We look for the pressure at which the density of Ba2NbBiO6 (P4/mmm) reaches 7.93 g/cm³, within 0.04 g/cm³, and answer this with PET-MAD-S 1.6 calculations in UPET. We restrict the search to 0, 4, 8, 12 and 16 GPa, since the setup allows runs at these settings only.

Our first run uses 12 GPa and returns 7.74 g/cm³. The last run leaves the value too low. It is known that pressure raises the density. Accordingly, the next run takes 16 GPa, giving 7.92 g/cm³. That meets the tolerance, and the search for 7.93 g/cm³ ends here.